There are 10 crystals of space group R32 that contain oxygen to choose from. We want a band gap of 1.6 eV, with a tolerance of 0.1 eV. Quantum ESPRESSO computes one candidate at a time with RPBE. Before these calculations, the structures had been relaxed with PBE.

We already know the mean atomic mass of every candidate. The table lists these values.

```
candidate,mean atomic mass (u)
AlGaO3,29
LuYAl2O6,41
Ga3InB4O12,28
AlBiO3,57
ScInO3,42
AlInO3,38
ScAlO3,24
YAlO3,33
YGa3B4O12,27
LuAl2BiO6,53
```

Among crystals of space group R32 that contain oxygen, a higher mean atomic mass mostly goes with a smaller band gap. Earlier results show this. We use it to pick the next candidate.

1. First candidate: ScInO3, with a band gap of 2.9 eV.
2. This is too high. So a crystal with a higher mean atomic mass comes next. That is LuAl2BiO6, with a mean atomic mass of 53 u. It gives 2.7 eV.
3. The result lies above the target. So we move to a higher mean atomic mass. AlBiO3, with 57 u, gives 1.4 eV.

The search ends without a match. The results so far and the search rule place the wanted crystal at a mean atomic mass between 53 u and 57 u. None of the untried candidates lies in that range. The closest result is that of AlBiO3, at 1.4 eV.